We ask which of 17 crystals that contain aluminium has an elastic constant C11 of 128.09 GPa, within 10.00 GPa. We compute the elastic constant C11 for one candidate at a time with MACE-MPA-0+D3(BJ) in MACE 0.3.16. For each candidate, the mean nearest-neighbour distance is known from previous calculations. These values are shown below.

\begin{tabular}{lrr}
\hline
candidate & structure & mean nearest-neighbour distance (Å) \\
\hline
LuYAl2O6 & P-3m1 & 1.929 \\
AlGaIn2O6 & P-6m2 & 1.971 \\
Al2PN & P-6m2 & 2.100 \\
ScAlAg2O4 & P-6m2 & 2.048 \\
Al2TeSe & R3m & 2.536 \\
GaAlAs2 & P-4m2 & 2.453 \\
YAlS3 & R32 & 2.472 \\
Al2GaInP4 & P-4m2 & 2.391 \\
Al3In2As3P2 & R3m & 2.455 \\
AlInAg2O4 & P-6m2 & 2.071 \\
ScAlO3 & P6\_3/mmc & 1.916 \\
Sc3Al2Ga2InO12 & R3 & 1.946 \\
Lu2ScAlO6 & P-6m2 & 1.997 \\
Al4Se3S & P3m1 & 2.411 \\
LuScAl2O6 & R3 & 1.925 \\
HfAl2SnO6 & P4/mmm & 1.984 \\
Al2GaInO6 & P-3m1 & 1.920 \\
\hline
\end{tabular}

Earlier results for crystals that contain aluminium show that a larger mean nearest-neighbour distance mostly goes with a lower elastic constant C11. This trend guides the choice of candidates. The search begins with HfAl2SnO6. Its elastic constant C11 is 327.77 GPa. The value lies above the target, so we move to a larger mean nearest-neighbour distance. YAlS3 has 2.472 Å and gives 134.85 GPa. This lies within the tolerance, so this crystal is the one looked for.